Task for HfPtTeSe3 (P3m1): tune the biaxial strain in the (0001) plane until the density hits 8.83 g/cm³, within 0.02 g/cm³. All runs use PBE+D3(BJ) in VASP. We can run the calculations only at -2, -1, 0, +1 and +2 %.

We begin with 0 %, which yields 8.63 g/cm³.

The current value is too low. Because stretching a crystal usually lowers its density, the search continues with −2 % and gets 8.84 g/cm³.

The result falls within the tolerance, and the search ends.